The biaxial strain in the (0001) plane is sought at which SnGeSiC (P3m1) has a mean nearest-neighbour distance of 2.101 Å, within 0.002 Å, using calculations with optB88-vdW in CP2K. Calculations are available only at -3, -2, -1 and 0 %.

The first run, at 0 %, gives 2.123 Å. Since stretching a crystal usually moves its atoms apart and the present value is too high, -1 % is the natural next setting. It yields 2.113 Å. By a linear estimate from the last two runs, the target lies at about -2.2 %. The nearest setting, -2 %, yields 2.104 Å. Since the last step fell short in the right direction, the next run goes on to -3 % and gives 2.095 Å. The search ends without a match. The settings -3 % and -2 % are neighbours whose results bracket the target of 2.101 Å, though both miss the tolerance. The closest result is that of -2 %, at 2.104 Å, and a linear estimate puts the target at about -2.3 %.